### The share of Si replaced by Sn that gives Si5Ge3 (Cm) a chosen lattice parameter b

For Si5Ge3 (Cm), the lattice parameter b depends on share of Si replaced by Sn. The aim is a value of 4.097 Å, within 0.030 Å. The calculations are done with SevenNet-l3i5 in SevenNet. The settings at which a calculation may be performed are restricted to 0, 40, 60, 80 and 100 %.

The first run is at 0 %. It gives 3.932 Å.

The first value was too low. It came from a setting at the end of the range. Every other setting lies on the same side. We try 40 % and get 4.105 Å. This is within the tolerance. The search ends here.